The density of CoNi3 (Cmmm) was to be brought to 9.60 g/cm³, within 0.02 g/cm³, by choice of the biaxial strain in the (001) plane. The runs used PBEsol in VASP. No runs were possible between or beyond the listed settings, which were -2, -1, 0, +1 and +2 %.

The first run, at +1 %, gave 9.28 g/cm³. The next setting, −1 %, was chosen on the side indicated by the fact that stretching a crystal usually lowers its density, as the value so far was too low. It gave 9.53 g/cm³. A linear estimate from the last two runs put the target at about −1.6 %. The run was made at −2 %, the nearest available, and gave 9.65 g/cm³. The search ended without a match. The settings −2 % and −1 % are neighbours, and their results bracketed 9.60 g/cm³, yet both fell outside the tolerance. The nearest was −2 %, at 9.65 g/cm³. Linear interpolation between them placed the target at about −1.6 %.

All runs described above are listed below in the order in which they were made.

```
strain (%)  density (g/cm³)
1                      9.28
−1                     9.53
−2                     9.65
```